Finding a crystal with a given maximum zone-centre phonon frequency without LO shift among crystals of space group P3m1

We searched 14 crystals of space group P3m1 for one with a maximum zone-centre phonon frequency without LO shift of 277.8 cm⁻¹, within 20.0 cm⁻¹, computing the maximum zone-centre phonon frequency without LO shift of each candidate in turn with PET-OMat-S in UPET 0.3.1. From earlier calculations, the candidates have the following values of bulk modulus.

```
candidate,bulk modulus (GPa)
Si2Ge,75.39
TaVN2,221.89
WSiN2,278.21
Ga8P3N5,109.51
HfMoC,197.82
Al3P2N,95.15
GaB2Sb2As,74.43
Al2In4P3N3,85.93
ZrGeSnC,85.49
Cd2PCl,24.63
Nb2Fe8WMo,156.47
Al3CuPt,122.07
Zn5Hg3Te8,38.15
Mg8Te3SeS4,43.35
```

In earlier results for crystals of space group P3m1, the maximum zone-centre phonon frequency without LO shift was mostly higher where the bulk modulus was higher. The search uses this as a guide.

1. A first calculation for Al3CuPt yields a maximum zone-centre phonon frequency without LO shift of 352.7 cm⁻¹.
2. The value is above the target, and the next candidate therefore has a lower bulk modulus. For Al3P2N, with 95.15 GPa, the result is 656.4 cm⁻¹.
3. Against the rule of thumb, Al3P2N took the value further from the target, which shows that the bulk modulus alone does not decide the outcome. The search went on. Since the result is too high, we chose Cd2PCl, whose bulk modulus is lower at 24.63 GPa, and obtained 290.9 cm⁻¹.

That is close enough to the target, 277.8 cm⁻¹, and the search ends with this crystal after three runs.